We seek the share of Cd replaced by Hg at which ZnCd3Se2S2 (Pmm2) has a mean nearest-neighbour distance of 2.4672 Å, to within 0.0003 Å. The answer comes from PET-OMAD-S calculations run in UPET. The accessible settings are limited to 0, 33.3, 66.7, 83.3 and 100 %.

The first setting tried is 100 %. It gives 2.4748 Å. The opening run, at an outermost setting, returned a value above the target. All remaining candidates lie on one side of it. The search continues with 83.3 %, which gives 2.4709 Å. Drawing a straight line through the two latest points places the target near 67 %. The run is made at 66.7 %, the nearest available setting, and gives 2.4705 Å. Since the last step fell short, the setting is pushed further to 33.3 %. The result is 2.4678 Å. The last change brought the value closer without reaching the target. A further step to 0 % gives 2.4662 Å. Between 0 % and 33.3 % there is no further setting to try. The target of 2.4672 Å lies between their results, yet both miss the tolerance. The nearer result, 2.4678 Å, belongs to 33.3 %. A linear estimate puts the crossing at about 21 %.